### Finding the share of O replaced by P that gives Li2O (Pnma) a chosen gap between filled and empty levels

Our question is at what share of O replaced by P the gap between filled and empty levels of Li2O (Pnma) reaches 1.3 eV, allowing a tolerance of 0.4 eV. To answer it, we run calculations with HISS in the unnamed plane-wave code. Only 0, 6.25, 12.5 and 25 % are available as settings for the runs, and any answer must be chosen from among them.

To get started, we calculate at 25 % and obtain 0.0 eV. Since the first run sat at the edge of the available settings and its value was too low, all remaining candidates lie on one side. Of these, 6.25 % comes next, and it gives 2.3 eV. From a linear estimate based on the latest two runs, the target should be reached at about 14.4 %. We choose 12.5 % as the nearest setting and obtain 1.3 eV. This is close enough to 1.3 eV to count as a match, so no further runs are needed. In total we made three runs.